Searching among crystals that contain tungsten for a target elastic constant C12

We search 9 crystals that contain tungsten for one with an elastic constant C12 of 28 GPa to within 1 GPa. Candidates are calculated one after another using rVV10 in the unnamed plane-wave code. The table below lists the formation energy of the candidates, as obtained in earlier calculations.

| candidate | structure | formation energy (eV/atom) |
|---|---|---|
| W2Te3Se | P3m1 | -0.0731 |
| W3MoSe8 | P-6m2 | -0.4933 |
| WTeSe | P-3m1 | -0.1855 |
| WMoTe4 | P-6m2 | -0.0763 |
| W3MoSe2S6 | P3m1 | -0.8072 |
| WMo3S8 | P-6m2 | -0.9524 |
| W4Te3Se3S2 | P3m1 | -0.3366 |
| W2MoO6 | P3m1 | -2.0165 |
| TaWSe4 | P-3m1 | -0.5840 |

Among crystals that contain tungsten, a higher formation energy has mostly gone together with a lower elastic constant C12 in earlier results, and the choice of candidates is guided by this. The first candidate is TaWSe4, with an elastic constant C12 of 46 GPa. Since the result is too high, the next candidate should have a higher formation energy. We choose W4Te3Se3S2, with -0.3366 eV/atom, and obtain 38 GPa. The result lies above the target. Moving to a higher formation energy, we calculate WTeSe (formation energy -0.1855 eV/atom) and find 30 GPa. A straight line through the last two results puts the target at a formation energy of about -0.1477 eV/atom. Of the crystals left, WMoTe4 comes nearest, with -0.0763 eV/atom, and gives 29 GPa. The search thus ends with this crystal, which meets the target within the tolerance.